**Selection of a crystal by transverse speed of sound from crystals that contain carbon**

The aim was to find which of 12 crystals that contain carbon had a transverse speed of sound of 4.255 km/s, within 0.080 km/s. The transverse speed of sound was calculated with PET-MAD-S 1.6 in UPET, one candidate at a time.

For all candidates, the mean atomic mass had been known in advance:

```
candidate         mean atomic mass (u)
Ta5VC6 (C2/m)                    85.65
Zr2CN (P4/mmm)                   52.12
Zr8SiCN6 (C2/m)                  53.37
TaMoC2 (P-6m2)                   75.23
Nb4CN2 (I4/mmm)                  58.81
Ta2GeC (R-3m)                   111.64
Ge5PbC6 (P3m1)                   53.53
Zr3Hf3CN5 (P31m)                 74.27
Ti8CN3 (P2/m)                    36.41
Ge9C (R3m)                       66.57
Ta5NbV2C8 (P2/m)                 74.73
Hf6CN5 (P-3m1)                   96.08
```

In earlier results for crystals that contain carbon, those with a higher mean atomic mass had mostly shown a lower transverse speed of sound. The candidates were selected on this basis.

Calculation began with Ta5NbV2C8, whose transverse speed of sound came out at 3.708 km/s. The result fell short of the target, and Nb4CN2, whose mean atomic mass was 58.81 u, was chosen for its lower mean atomic mass. It gave 3.562 km/s. With Nb4CN2, the result went the wrong way despite the rule of thumb, which showed that the mean atomic mass alone did not settle the matter. The search was continued. A result that low called for a lower mean atomic mass. The next candidate, Ti8CN3, with a mean atomic mass of 36.41 u, gave 4.990 km/s. A straight line through the last two results put the target at a mean atomic mass of about 47.94 u. Of the remaining candidates, Zr2CN (52.12 u) came nearest and gave 4.806 km/s. The value lay above the target. Ge5PbC6, with a higher mean atomic mass of 53.53 u, was calculated next and gave 4.231 km/s. This crystal met the tolerance, and the search stopped after five runs.